The question was at which shear strain between [001] and [110] the mean nearest-neighbour distance of InAs (zinc blende) reached 2.592 Å, within 0.001 Å. It was answered with LDA calculations in GPAW. Runs were available for 0, +1.8, +3.6 and +5.4 %, and only for these.

Starting at +1.8 %, the calculation returned 2.599 Å.

Since the result was too high and a single run gave no direction, a second run followed at +5.4 %. The result was 2.586 Å.

Taking a straight line through the previous two runs, the target lay at about +3.7 %. +3.6 % was the nearest setting available and gave 2.592 Å.

Since this met the target within the tolerance, the search was complete after three runs.